The target is a volume per atom of 15.3 Å³ ± 0.6 Å³. Among 10 crystals that contain zinc, candidates are calculated one by one using PBEsol (VASP).

Known values of mean atomic mass for all candidates are as follows.

```
candidate	structure	mean atomic mass (u)
Zn4PC4N7	P1	27.41
Zn4Se3S	R3m	66.31
ZnPbSe2	P-4m2	107.63
MgZn3Cl8	P1	42.00
Zn4In2CuAgSe8	Amm2	80.90
Mn3Zn4Cu	Cmmm	61.23
Zn3Pd3GeSn	Pm	88.34
MgZn3	P6_3/mmc	55.11
Zn2Cd3Se2S3	Cm	72.21
Ba2ZnBi2	Ibam	151.60
```

Earlier results for crystals that contain zinc show that a higher mean atomic mass mostly accompanies a larger volume per atom. This trend guides the choice of candidates. The search starts with Ba2ZnBi2: 36.4 Å³. Since the result is too high, the next candidate has a lower mean atomic mass. MgZn3, with 55.11 u, gives 15.4 Å³. The crystal therefore matches the target of 15.3 Å³ within tolerance, after two runs.